Screening of crystals that contain oxygen for a prescribed bulk modulus

The bulk modulus is calculated with SevenNet-0 in SevenNet for one candidate at a time, until one of 16 crystals that contain oxygen gives 190.86 GPa within 6.00 GPa.

For each candidate, the formation energy from previous calculations is shown in the table below.

```
candidate           structure  formation energy (eV/atom)
NbBiO4                   Cmmm                     -1.9757
Sr2ScTaO6              P4/mmm                     -3.1864
Sr2SnPbO6                P4mm                     -1.9275
BaCaPt3O8                 R3m                     -1.2932
Ba3CaTi4O12             Im-3m                     -3.1173
ThHf2O6                 P-31m                     -3.6296
Y2HfGeO7                   Cm                     -3.0962
Na2LiSbO4               P-6m2                     -1.3604
HfTiNb2O8                  Pm                     -2.8602
ScGa3O6                    R3                     -2.2636
BaPbO3       cubic perovskite                     -1.7272
Hf2SiGeO8                C2/m                     -2.7590
HfTi2TaO8                C2/m                     -3.1077
LuYAl2O6                P-3m1                     -3.3109
Y4ZnAs4O                P-43m                     -1.5002
Mg4ZnCdO6                C2/m                     -2.1807
```

In choosing among the candidates, use is made of the observation that, for crystals that contain oxygen, a higher formation energy mostly goes with a lower bulk modulus.

1. First, Hf2SiGeO8 is calculated. Its bulk modulus is 226.52 GPa.
2. Too high. A higher formation energy is chosen next, that of Mg4ZnCdO6 (-2.1807 eV/atom), which yields 148.02 GPa.
3. A straight line through the last two results puts the target at a formation energy of about -2.4963 eV/atom. ScGa3O6 comes nearest among those left (-2.2636 eV/atom) and gives 190.42 GPa.

With three runs made in total, this crystal is identified as the one sought.